**Searching among crystals that contain niobium for a given formation energy**

Among 12 crystals that contain niobium, one with a formation energy of -1.21 eV/atom, within 0.10 eV/atom, is sought. Candidates are calculated one at a time with vdW-DF-cx in SIESTA. The candidates and their known mean atomic mass are as follows:

| candidate | structure | mean atomic mass (u) |
|---|---|---|
| Nb3MoS8 | P-6m2 | 53 |
| Nb4Te5S3 | Pm | 92 |
| Nb2PdS6 | C2/m | 54 |
| La2ScNb | Pmm2 | 104 |
| SrNb2PbO6 | P4/mmm | 58 |
| NaNbSe2O7 | Cmcm | 35 |
| Nb3Zn | Pmm2 | 86 |
| Ti2NbN3 | Cmcm | 38 |
| K3NbO8 | I-42m | 28 |
| LiNbAlSbO6 | Pm | 34 |
| Ti2NbMoSi4 | Pmm2 | 50 |
| Nb2NiRuSi2 | R-3m | 67 |

The choice is guided by earlier results for crystals that contain niobium: where the mean atomic mass is higher, the formation energy is mostly higher as well.

The first candidate is LiNbAlSbO6, with a formation energy of -2.49 eV/atom. The value is too low, so Nb2NiRuSi2 is tried next for its higher mean atomic mass of 67 u. It gives -0.11 eV/atom. Through the last two results, a straight line meets the target near a mean atomic mass of 52 u. Nb3MoS8, with 53 u, is closest of those left and gives -1.23 eV/atom. Being close enough to -1.21 eV/atom, this crystal ends the search.